# Finding the biaxial strain in the (0001) plane that gives MoB2 (R-3m) a chosen c-axis Drude plasma energy

For MoB2 (R-3m), the question is which biaxial strain in the (0001) plane brings the c-axis Drude plasma energy to 7.457 eV within 0.010 eV. Calculations with PBEsol in the unnamed code were used to find out. It should be said that runs could only be carried out at 0, +0.5, +1 and +1.5 %, and no intermediate settings were considered.

I started at +1 %, which gives 7.274 eV. The value is below the target, but with only one result the direction is unclear, so I tried +1.5 % next, which gives 7.189 eV. A linear estimate based on the last two runs gives about −0.08 %. The nearest available setting is 0 %, and there the result is 7.460 eV. This is close enough to 7.457 eV to meet the tolerance, and so the search ended.

For reference, every run is summarised in the following table in the order it was performed.

| strain (%) | c-axis Drude plasma energy (eV) |
|---|---|
| 1 | 7.274 |
| 1.5 | 7.189 |
| 0 | 7.460 |